### Finding the strain along [001] under uniaxial stress that gives Fe3CoNi8 (P2/m) a chosen volume per atom

Calculations with MACE-MPA-0, run in MACE 0.3.16, can tell us at which strain along [001] under uniaxial stress the volume per atom of Fe3CoNi8 (P2/m) comes to 11.242 Å³, within a tolerance of 0.005 Å³. The calculations can only be carried out at a fixed set of settings, namely 0, +0.75, +1.5 and +2.25 %.

The search opens at +2.25 %, with a result of 11.278 Å³. The value so far is too high. Since stretching a crystal usually gives it more volume, the next setting to try is +1.5 %, on the side this points to. It gives 11.245 Å³. This run, at +1.5 %, gives 11.245 Å³ and meets the target. In all, two runs were needed.